Among 8 crystals that contain lead, the aim is to find one with a maximum zone-centre phonon frequency without LO shift of 379.4 cm⁻¹, within 20.0 cm⁻¹, by calculating the maximum zone-centre phonon frequency without LO shift with r2SCAN in the unnamed code for one candidate after another.

Values of the volume per atom for all candidates are available from earlier calculations and appear below.

| candidate | volume per atom (Å³) |
|---|---|
| Ge2SnPb (Pmm2) | 30.300 |
| MgBePb2As4 (I-4) | 26.130 |
| Mg2PbTe2Se (Cm) | 34.267 |
| CaZr2PbO6 (P4/mmm) | 14.132 |
| GePbP2 (I-42d) | 23.952 |
| TiSnPb2O6 (Pmm2) | 13.241 |
| HfPbO3 (R3m) | 14.396 |
| SnPb3O4 (I4mm) | 20.314 |

Since earlier results for crystals that contain lead show a larger volume per atom mostly going with a lower maximum zone-centre phonon frequency without LO shift, the candidates are chosen accordingly. For HfPbO3, the first candidate, the result is 572.5 cm⁻¹. That is too high, so a crystal with a larger volume per atom comes next: SnPb3O4, whose volume per atom is 20.314 Å³. It gives 503.2 cm⁻¹. On a straight line through the two latest results, the target lies near a volume per atom of 30.886 Å³. Among the remaining candidates, Ge2SnPb (30.300 Å³) is closest and yields 224.8 cm⁻¹. Linear estimation from the last two results suggests a volume per atom of about 24.755 Å³. Nearest among those left is GePbP2, with 23.952 Å³, which gives 376.1 cm⁻¹. The crystal thus meets the target within the tolerance, and the search ended.